# Selecting among crystals that contain phosphorus by electronic permittivity

Calculations with Quantum ESPRESSO at the PBEsol level are applied to 11 crystals that contain phosphorus, one at a time, to find a crystal whose electronic permittivity is 6.5 within 0.3. As a starting point, the band gap of every candidate is available from earlier calculations, and these values are given in the following table.

```
candidate             band gap (eV)
NaPF6 (R-3)                   7.346
Au6AsPS6 (R3)                 1.327
Al4AsP3 (Amm2)                1.187
AlGa3P4 (Amm2)                1.442
K5PS4Cl2 (Amm2)               2.769
SrMg2AsP (P3m1)               1.273
Mg3PCl3 (Pm-3m)               2.276
TaRuP (half-Heusler)          0.494
Al3As2P (P3m1)                1.253
CsSbP2O8 (P-3)                3.159
CaMg2AsP (P3m1)               1.207
```

Earlier results for crystals that contain phosphorus point to a common trend: where the band gap is larger, the electronic permittivity is mostly lower. This relation guided the choice of candidates. Calculated first, K5PS4Cl2 has an electronic permittivity of 3.0. Because the last value is too low, AlGa3P4 is chosen next for its smaller band gap of 1.442 eV, yielding 10.1. Joining the last two results by a straight line suggests a band gap near 2.115 eV. The nearest remaining candidate is Mg3PCl3, with 2.276 eV, for which the result is 4.6. Taken together, the results obtained so far and the rule that guided the search place the desired crystal at a band gap between 1.442 eV and 2.276 eV, yet none of the untried candidates falls within that window. The closest value came from Mg3PCl3, at 4.6.